We seek the pressure for which the lattice parameter a of LaScO3 (P3m1) equals 3.6822 Å within 0.0040 Å. The calculations are done with MACE-MPA-0 using MACE 0.3.16. The set of possible settings was limited to 0, 3, 6 and 12 GPa.

At 0 GPa, the calculation yields 3.7065 Å. The result so far is too high. It is known that pressure usually shortens the lattice parameters. The next run therefore uses 6 GPa. It gives 3.6623 Å. A straight line through the last two runs reaches the target at about 3.3 GPa. The nearest available setting is 3 GPa. It gives 3.6833 Å. This value meets the target of 3.6822 Å within the tolerance. The search is complete.